This brief searches 8 crystals of space group P6_3/mmc for a volume per atom of 15.500 Å³ within 0.300 Å³. Candidates are calculated one by one with r2SCAN-L in VASP. Known values of mean atomic mass for all candidates are as follows.

```
candidate  mean atomic mass (u)
Nb2AlN                     56.7
MoN                        55.0
C                          12.0
Sn                        118.7
Ti2AlN                     34.2
MoAs                       85.4
MoP                        63.5
MgCrN2                     26.1
```

Earlier results for crystals of space group P6_3/mmc show that those with a higher mean atomic mass mostly have a larger volume per atom, which guides the choice.

1. Starting with MoN, the calculated volume per atom is 10.113 Å³.
2. Below target. Next is MoAs, whose mean atomic mass is higher, at 85.4 u. It returns 16.421 Å³.
3. Above target. Next is MoP, whose mean atomic mass is lower, at 63.5 u. It returns 14.615 Å³.

Search closed without a match. On the results so far and the rule guiding the search, the wanted crystal should have a mean atomic mass between 63.5 u and 85.4 u, but none of the untried candidates falls within that range. The nearest result was that of MoP, at 14.615 Å³.